At which pressure does ZrSnPb2O6 (Amm2) have a lattice parameter b of 5.7682 Å, within 0.0040 Å? This is determined with r2SCAN calculations in VASP. Only the following settings are available for runs: 0, 3, 6 and 9 GPa.

A first calculation at 0 GPa yields 5.8579 Å.

The value is too high. Since pressure usually shortens the lattice parameters, the next run uses 3 GPa, which gives 5.8249 Å.

A straight-line estimate gives about 8.2 GPa. The nearest setting, 9 GPa, yields 5.7684 Å.

With this result inside the tolerance, the search ends. It took three runs.

The table below lists all runs described above, in the order in which they were made.

```
pressure (GPa)   b (Å)
0               5.8579
3               5.8249
9               5.7684
```